Among 10 crystals that contain carbon, one is sought whose shear modulus equals 93 GPa within 4 GPa. The candidates are calculated one after the other with SevenNet-l3i5 in SevenNet 0.13.0.

Earlier calculations provide the formation energy for every candidate, as shown below.

| candidate | structure | formation energy (eV/atom) |
|---|---|---|
| Ti3V3Al2C4 | P3m1 | -0.69 |
| NbC | rock salt | -0.53 |
| TiZnSeC | R3m | 0.02 |
| MoSi2C3 | Imm2 | 0.16 |
| Ti3Ta3Al2C4 | P3m1 | -0.75 |
| V2SnC | P6_3/mmc | -0.38 |
| Ta2Mo2CN | I-4m2 | -0.42 |
| Ti2NbCN2 | P3m1 | -1.31 |
| Ti2TaMoCN3 | P3m1 | -0.89 |
| Ti3Nb3Al2C4 | P3m1 | -0.72 |

Among crystals that contain carbon, the shear modulus has in earlier results mostly fallen as the formation energy rises, and the search is guided accordingly.

Starting with Ti3Nb3Al2C4, the calculated shear modulus is 87 GPa. Since the value is too low, a candidate with a lower formation energy is chosen, namely Ti3Ta3Al2C4 (-0.75 eV/atom). The calculation gives 87 GPa. To raise the result, the search moves to a lower formation energy: Ti2TaMoCN3, with -0.89 eV/atom, gives 91 GPa. As this agrees with the target value of 93 GPa within the tolerance, this crystal is the one sought.